### A crystal with the wanted band gap among crystals of space group C2

The task is to find, among 10 crystals of space group C2, one whose band gap is 1.280 eV, within 0.100 eV. I calculate candidates one by one with PBEsol in CP2K. Before these calculations, r2SCAN serves to relax the crystal structures.

I start from the known mean atomic mass of the candidates, listed here.

```
candidate,mean atomic mass (u)
YScTa2O8,52.0
Al2B3As5,46.1
TaNbAl2O8,38.0
TiNbSi3Ge,49.6
Si2GeO6,25.0
Si3Sn3N8,39.5
Si4GeSnO12,27.5
Li4GeCO6,17.4
Zr3Si3N8,33.6
Si2SnO6,30.1
```

For crystals of space group C2, earlier results show the band gap mostly falling as the mean atomic mass rises. I use this to pick the next candidate.

Li4GeCO6 goes first, at 4.231 eV.

The value is too high. Next is TaNbAl2O8, with a higher mean atomic mass of 38.0 u, and it gives 2.802 eV.

Since the result lies above the target, I pick TiNbSi3Ge, whose mean atomic mass is higher at 49.6 u. It gives 0.000 eV.

Going by a straight line through the last two results, the target lies near a mean atomic mass of 44.3 u. The closest remaining candidate is Al2B3As5, at 46.1 u, which gives 0.912 eV.

Too low, so I move to a lower mean atomic mass. Si3Sn3N8 has 39.5 u and comes out at 1.319 eV.

That is within the tolerance, so this is the crystal the search was for.